The question is which pressure brings the change in volume per atom of WMo3Te8 (Imm2) to -9.015 %, within 0.300 %. Calculations with optB88-vdW in CP2K 2026.2 answer it. Runs are available only at 1.5, 3, 4.5 and 6 GPa.

At 6 GPa the result is -10.749 %.

The first run used the setting at one end of the range, and its value came out too low. That leaves only the settings on one side, so 3 GPa is tried next. It gives -6.603 %.

By a linear estimate the target lies at about 4.7 GPa. The next run is at the nearest available setting, 4.5 GPa: -8.829 %.

The target is -9.015 %, and this result is within tolerance. The search ends after three runs.